The question is at which biaxial strain in the (0001) plane the density of BiFeO3 (R3c) reaches 7.948 g/cm³, within 0.020 g/cm³. I answer it with MACE-MPA-0 calculations in MACE 0.3.16. My calculations are restricted to the settings -3, -2, -1 and 0 %, so I cannot evaluate any value in between.

I begin with a run at -1 % and obtain 8.016 g/cm³. The result so far is too high. Since stretching a crystal usually lowers its density, I move to 0 %, which gives 7.910 g/cm³. The search ends without a match. Neighbouring settings -1 % and 0 % bracket the target of 7.948 g/cm³, yet both results stay outside the tolerance. I record 0 % as the closest, with 7.910 g/cm³, and note that linear interpolation puts the target at about -0.4 %.